The task is to find which of 10 films with (11-20) faces that contain chlorine has an ionisation energy of 4.50 eV, within 0.10 eV. The ionisation energy is computed with r2SCAN in VASP, one candidate at a time. Before these calculations, all structures had been relaxed with PBEsol. The table below lists the band gap of each candidate, taken from earlier calculations.

```
candidate        crystal structure    film  band gap (eV)
PbHCl(11-20)              P6_3/mmc   7.8 Å           1.33
Cs2TiPCl(11-20)              P-6m2   6.4 Å           0.50
Li4NCl(11-20)                 R-3m   7.2 Å           1.80
LiAgCl2(11-20)                 R3m   6.0 Å           3.36
YZrHCl(11-20)                  R3m   7.0 Å           0.18
Cd2PCl(11-20)                 P3m1   8.6 Å           1.22
K2BrCl(11-20)                 R-3m   9.0 Å           4.85
Cd2AsCl(11-20)                P3m1   4.4 Å           2.12
Li3AgPCl(11-20)                R3m  14.2 Å           1.84
Tl2BrCl(11-20)                R-3m   9.1 Å           3.32
```

Earlier results for films with (11-20) faces that contain chlorine show that those with a larger band gap mostly have a higher ionisation energy. We use this to guide the choice of the next candidate.

1. We start with Cs2TiPCl(11-20). It gives 2.94 eV.
2. Too low. We move to a crystal with a larger band gap, namely Li3AgPCl(11-20) (1.84 eV), which gives 4.46 eV.

Li3AgPCl(11-20), at 4.46 eV, is close enough to 4.50 eV, and the search ends.